Finding the strain along [001] under uniaxial stress that gives Na2Zn2SeC (P4mm) a target uniaxial stress

The aim is to find the strain along [001] under uniaxial stress at which Na2Zn2SeC (P4mm) has a uniaxial stress of 0.7 GPa, to within 0.1 GPa. Calculations use PBEsol in GPAW. The choice of setting is limited to -2.4, -1.2, +1.2 and +2.4 %.

A first calculation at −2.4 % yields −0.9 GPa. The last result is too low, and more stretching needs more tensile stress. The next setting is −1.2 %. It yields −0.4 GPa. Drawing a straight line through the last two results gives about +1.4 %. At +1.2 %, the nearest setting, the result is 0.4 GPa. A linear estimate from the last two runs puts the target near +2.1 %. We run at +2.4 %, the closest setting, and get 0.8 GPa. This lies within the tolerance. The search stops here, after four runs.